A search among crystals that contain titanium for a prescribed maximum zone-centre phonon frequency without LO shift

Using CP2K 2026.2 at the PBEsol level, we calculate the maximum zone-centre phonon frequency without LO shift of 14 crystals that contain titanium one at a time until a value of 1107.5 cm⁻¹, within 20.0 cm⁻¹, is found.

The mean atomic mass, already known for every candidate, is listed below.

| candidate | structure | mean atomic mass (u) |
|---|---|---|
| TiVN2 | Pmm2 | 32 |
| HfTiSe2S2 | C2 | 75 |
| HfTiN2 | P-6m2 | 64 |
| Ti2TaVSi4 | Pmmm | 55 |
| TiAlPt2 | P4/mmm | 116 |
| LaTiSO2 | P4/mmm | 50 |
| TiGe | zinc blende | 60 |
| TiFeSb | half-Heusler | 75 |
| HfTiSe4 | Pc | 90 |
| TiGaNi2 | Heusler | 59 |
| TiNiGe | half-Heusler | 60 |
| BaSrTi2O6 | Fm-3m | 42 |
| TiNi2Ge | Pmmn | 59 |
| TiSiO4 | F222 | 23 |

Earlier results for crystals that contain titanium indicate that those with a higher mean atomic mass mostly have a lower maximum zone-centre phonon frequency without LO shift, and this trend guides the choice of candidates. The search starts with LaTiSO2, yielding 490.9 cm⁻¹. The result is below the target, so TiVN2, with a lower mean atomic mass of 32 u, is calculated next and gives 613.9 cm⁻¹. Since the result lies below the target, the next candidate should have a lower mean atomic mass. The choice is TiSiO4 (23 u), giving 1104.6 cm⁻¹. This crystal therefore meets the criterion of 1107.5 cm⁻¹, and the search concludes after three runs.